The strain along [0001] under uniaxial stress that gives Si3N4 (P6_3/m) a chosen mean nearest-neighbour distance

For Si3N4 (P6_3/m), the aim is to locate the strain along [0001] under uniaxial stress at which the mean nearest-neighbour distance equals 1.7328 Å within 0.0005 Å. The runs below were done with PBEsol in the unnamed plane-wave code. For this question the available runs cover -2, -1, 0, +1 and +2 % only.

The first run, at 0 %, gives 1.7360 Å. So far the result is too high. It is known that stretching a crystal usually moves its atoms apart, so -2 % is the natural next step, and it gives 1.7270 Å.

By a linear estimate from the last two runs, the target should lie near -0.7 %. Using the closest available setting, -1 %, gives 1.7329 Å. With this the result falls inside the tolerance, so no further runs are needed.